The aim was to find, among 10 crystals of space group P4mm, a crystal with an elastic constant C44 of 77.82 GPa within 2.00 GPa. Calculations used EAM in LAMMPS, one candidate after another. For each candidate, the mean nearest-neighbour distance is known from earlier calculations, as shown in the following table.

\begin{tabular}{lr}
\hline
candidate & mean nearest-neighbour distance (Å) \\
\hline
Fe2CoNi & 2.51 \\
Fe2Ni3Pt3 & 2.49 \\
FeCo2Ni3 & 2.50 \\
Co2Cu4PdPt & 2.55 \\
Co3Cu3Pt2 & 2.54 \\
Fe2Co3Cu2Pt7 & 2.61 \\
Co3Ni4Cu & 2.49 \\
CoCu2Ag3 & 2.63 \\
Co2NiAg & 2.53 \\
Fe2Co3Ni2Pt7 & 2.60 \\
\hline
\end{tabular}

The choice of candidates followed a trend from earlier results for crystals of space group P4mm. In these, the elastic constant C44 mostly falls as the mean nearest-neighbour distance rises. The first calculation, for Fe2CoNi, gives 96.79 GPa. To lower the result, we chose Co2Cu4PdPt, whose mean nearest-neighbour distance is larger (2.55 Å). This gives 76.91 GPa. The result is within the tolerance, so the search ends with this crystal after two runs.